The question here concerns MgCdTe2 (P3m1): what pressure brings its band gap to 1.49 eV, give or take 0.03 eV? Calculations with PBEsol, carried out in VASP 6.6.1, provide the answer. In answering it, we can draw only on calculations at 0, 2, 4 and 8 GPa, the settings at which runs are possible.

The first run, at 0 GPa, gives 1.28 eV.

The first run already used a setting at one end of the available range, and its value came out too low. Only settings on one side of it are therefore left to try, so the search moves on to 4 GPa, which gives 1.56 eV.

With the target enclosed by the runs at 0 GPa and 4 GPa, the next choice is 2 GPa, between these two settings. There the result is 1.43 eV.

Between the neighbouring settings 2 GPa and 4 GPa the result passes the target of 1.49 eV, but neither of them lands within the tolerance. The search therefore stops here, with 2 GPa as the closest setting at 1.43 eV. Drawing a straight line between the two results, one would expect to hit the target at about 2.9 GPa.